### Picking one of the crystals that contain lutetium by its elastic constant C12

We have 12 crystals that contain lutetium to choose from. We want one with an elastic constant C12 of 47 GPa, give or take 4 GPa. Each candidate is calculated in turn with MACE-MPA-0 in MACE 0.3.16.

From earlier calculations, each candidate has a known formation energy. The table collects them.

| candidate | formation energy (eV/atom) |
|---|---|
| LuYO3 (P-3m1) | -3.7012 |
| LuTiSO6 (P312) | -2.3552 |
| LuScO3 (R3m) | -3.7136 |
| LuMgHg2 (Heusler) | -0.4168 |
| LuIn2BiO6 (P-3m1) | -2.1255 |
| Li2LuMg (Heusler) | 0.0725 |
| LuYBiSb (R3m) | -0.9596 |
| Lu2Zr2O7 (Fd-3m) | -3.5731 |
| LuYAl2O6 (Fm-3m) | -3.3198 |
| Lu3YZr4Hf8 (P-6m2) | 0.0641 |
| ErLu (WC type) | 0.0009 |
| Lu3Sb2S (P-3m1) | -1.2629 |

Among crystals that contain lutetium, a higher formation energy mostly goes with a lower elastic constant C12, according to earlier results. That helps us pick the next candidate.

First up is LuTiSO6, with an elastic constant C12 of 98 GPa. The result is too high. We move to a higher formation energy and take LuMgHg2 (-0.4168 eV/atom). It gives 48 GPa. It meets the target within the tolerance. We have found our crystal.